## How the biaxial strain in the (111) plane is chosen to give AlCo (P2_13) a wanted volume per atom

At which biaxial strain in the (111) plane does the volume per atom of AlCo (P2_13) come to 12.375 Å³, within 0.030 Å³? This is found out here by a series of calculations with PBEsol, carried out in VASP. Calculations can be run only at the following settings: 0, +1.5, +3 and +4.5 %.

A value of 11.733 Å³ is found in the first run, which is made at 0 %.

So far the result is too low. It is known that stretching a crystal usually gives it more volume. Accordingly, +1.5 % is tried next, and 11.940 Å³ is obtained.

From the last two runs, a straight line gives about +4.7 % for the target. The closest available setting, +4.5 %, is chosen, and 12.366 Å³ is found.

This is within the tolerance, so the search is complete.